# Among films that contain zinc, a crystal with the right ionisation energy

Which of 11 films that contain zinc has an ionisation energy of 5.545 eV, within 0.060 eV? To find out, the ionisation energy is calculated with LAK in VASP, one candidate at a time. These calculations started from structures already relaxed with PBEsol.

Previous calculations supply the starting point here, namely the band gap of each candidate:

| candidate | crystal structure | film | band gap (eV) |
|---|---|---|---|
| ZnCdTeSe(11-20) | P3m1 | 6.4 Å | 2.3 |
| MgZnNF(11-20) | P-6m2 | 7.0 Å | 1.7 |
| ZnGeN2(010) | Pna2_1 | 6.4 Å | 2.1 |
| MgZnCd3Te5(11-20) | R3m | 9.0 Å | 2.2 |
| NaZnP(100) | P4/nmm | 12.0 Å | 1.4 |
| Zn5TeSeS3(100) | Imm2 | 7.9 Å | 2.1 |
| ZnCdSeS(11-20) | P3m1 | 8.1 Å | 2.7 |
| ZnSe(10-10) | wurtzite | 13.8 Å | 2.5 |
| Mg2ZnCdS4(11-20) | R-3m | 9.2 Å | 1.4 |
| ZnHg4Se5(11-20) | R3m | 6.4 Å | 1.2 |
| Mg3ZnSn2O6(100) | – | 13 Å, Sn at the surface | 2.1 |

In earlier calculations on films that contain zinc, a larger band gap has mostly been accompanied by a higher ionisation energy, which gives the search a sensible direction.

1. The calculation begins with ZnCdTeSe(11-20) and returns 5.739 eV.
2. Being too high, the result points towards a smaller band gap, so MgZnCd3Te5(11-20) is tried next. Its band gap is 2.2 eV, and it yields 5.580 eV.

This result is close enough to the target of 5.545 eV, which makes this crystal the one sought.